Task: find, among 10 crystals that contain magnesium, a crystal whose shear modulus is 18.21 GPa (tolerance 1.00 GPa). Method: SevenNet-l3i5, program: SevenNet, one candidate per run.

The following table lists the mean nearest-neighbour distance of each candidate, known from earlier calculations.

| candidate | mean nearest-neighbour distance (Å) |
|---|---|
| Mg2Sn2SeS3 (Cm) | 2.62 |
| MgSnAs2 (R3m) | 2.61 |
| Mg2Zn3TeSe4 (R3m) | 2.54 |
| MgZnGe2O6 (C2/c) | 1.82 |
| SrMgGe (half-Heusler) | 3.06 |
| MgZnPI (Pm) | 2.49 |
| Li4Mg2SnPb (R-3m) | 2.89 |
| MgZnGeSnO6 (R3) | 1.97 |
| MgAg (CsCl type) | 2.89 |
| Mg4AsI5 (P-62m) | 2.73 |

The choice is guided by earlier results for crystals that contain magnesium: in these, a larger mean nearest-neighbour distance mostly comes with a lower shear modulus.

First candidate: Li4Mg2SnPb, with 10.92 GPa. Too low, so a smaller mean nearest-neighbour distance is chosen: Mg2Sn2SeS3, at 2.62 Å. Result: 18.82 GPa. This crystal meets the target 18.21 GPa within the tolerance, so it is the one sought. The search ends after two runs.